**Screening of films that contain aluminium for a chosen electron affinity**

Which of 13 films that contain aluminium comes to an electron affinity of 3.72 eV, within 0.05 eV? Calculations with r2SCAN in GPAW, made one candidate at a time, answer this. All structures had first been relaxed using PBE. I list below the band gap of the candidates, as known from earlier calculations.

| candidate | crystal structure | film | band gap (eV) |
|---|---|---|---|
| AlGaSbP(11-20) | – | 8 Å, Sb at the surface | 1.47 |
| Al2GaAs3(100) | Imm2 | 10.2 Å | 1.14 |
| Al2Ga2BiSbP2(11-20) | – | 8 Å, Bi at the surface | 1.35 |
| AlGa2P2N(100) | Imm2 | 7.3 Å | 0.77 |
| AlCuTe2(110) | I-42d | 10.8 Å | 1.17 |
| AlGa2N3(010) | Imm2 | 19.1 Å | 2.52 |
| GaAlAs2(11-20) | R3m | 8.1 Å | 1.43 |
| AlGaInAs3(010) | – | 10 Å, As at the surface | 1.09 |
| GaAlN2(11-20) | P3m1 | 9.5 Å | 2.74 |
| AlAs(110) | zinc blende | 6.1 Å | 0.58 |
| Ga3AlN4(010) | Cm | 6.4 Å | 2.43 |
| Al2Ga2InAs5(010) | Cm | 6.2 Å | 0.66 |
| Al3GaAs3P(010) | Cm | 8.0 Å | 1.50 |

Among films that contain aluminium, a larger band gap has mostly gone with a smaller electron affinity in earlier results. This guided the choice of candidates.

A first calculation for AlCuTe2(110) gave 4.06 eV.

This is too high, so I turned to a crystal with a larger band gap: Al3GaAs3P(010), whose band gap is 1.50 eV. It gave 4.15 eV.

The result for Al3GaAs3P(010) moved away from the target, against the rule of thumb, so the band gap is not all that counts. With the result too high, a larger band gap was called for, and Ga3AlN4(010) (2.43 eV) came next, giving 3.72 eV.

This crystal is the one that was sought, and the search ended after three runs.